Search over the pressure for a target lattice parameter c of Ca2TiSnO6 (Pmm2)

We searched for the pressure that brought the lattice parameter c of Ca2TiSnO6 (Pmm2) to 3.9805 Å, within 0.0100 Å, using PET-OMAD-S calculations performed with UPET 0.3.1. The grid of settings comprised 0, 4, 8 and 16 GPa only.

The initial setting was 0 GPa, giving 4.1144 Å. The run so far had given a value that was too high. The next setting, 4 GPa, was taken on the side indicated because pressure usually shortens the lattice parameters. It yielded 4.0355 Å. From the last two points, a linear estimate put the target at roughly 6.8 GPa. The closest setting, 8 GPa, was used next and gave 3.9802 Å. This lay close enough to the target of 3.9805 Å, and the search stopped after three runs.